We want the biaxial strain in the (001) plane at which ZrTi3Si3Ge (Pm) has a mean nearest-neighbour distance of 2.541 Å, to within 0.003 Å, and we find it with r2SCAN calculations in GPAW. Runs are possible at 0, +1.2, +2.4 and +3.6 %, and at no other settings.

A first calculation at 0 % yields 2.524 Å.

With the current value too low, we can use a simple physical fact. Stretching a crystal usually moves its atoms apart. Following this, the search moves to +1.2 % and obtains 2.541 Å. That is within the tolerance, so the search ends here after two runs.